Which of these 11 crystals that contain hafnium reaches a formation energy of -1.188 eV/atom within 0.100 eV/atom? Running them in turn with PBEsol in Quantum ESPRESSO 7.5.

Mean nearest-neighbour distance of the candidates, from earlier calculations:

\begin{tabular}{lrr}
\hline
candidate & structure & mean nearest-neighbour distance (Å) \\
\hline
Hf2Ti3N5 & R-3m & 2.15 \\
Ba2HfNbO6 & P4/mmm & 2.22 \\
HfWN2 & P3m1 & 1.99 \\
HfTaCN & P4/mmm & 2.23 \\
Zr2HfSi3N8 & Pm & 1.84 \\
HfTiSi2O8 & I-4m2 & 1.70 \\
Hf6FeSb2 & P-62m & 2.77 \\
Hf3Ti & Imm2 & 3.01 \\
SrMgHfPbO6 & Pmm2 & 2.10 \\
ZrHf2C3 & Immm & 2.31 \\
HfTiSi6O16 & C2 & 1.64 \\
\hline
\end{tabular}

For crystals that contain hafnium, a larger mean nearest-neighbour distance mostly goes with a higher formation energy. That is from earlier results. We use it to pick the next candidate.

Started with SrMgHfPbO6. Got -2.340 eV/atom. Too low a result points to a larger mean nearest-neighbour distance, and ZrHf2C3, at 2.31 Å, is calculated next, yielding -0.990 eV/atom. Linear estimate for mean nearest-neighbour distance: 2.28 Å. HfTaCN is closest among those left, with 2.23 Å. Value -1.269 eV/atom. This crystal is the one we wanted. Search done after three runs.